At which biaxial strain in the (100) plane does LiAgBrCl (P4/mmm) have a strain normal to the plane of -2.290 %, within 0.200 %? Calculations with PBE+D3 in CP2K provide the answer. We cannot choose the setting freely, because runs are possible only at -2.4, -1.2, +1.2 and +2.4 %.

Our first run is at -1.2 %. It gives 1.262 %. Our current result is too high. We know from physics that a crystal that is stretched in a plane usually gets thinner across it. This points to +1.2 % as the next setting, and the calculation gives -1.147 %.

A linear estimate based on the last two runs places the target at roughly +2.3 %. At +2.4 %, the closest setting we can use, the result is -2.184 %. This meets the target. The setting sought is +2.4 %, with -2.184 %, found after three runs.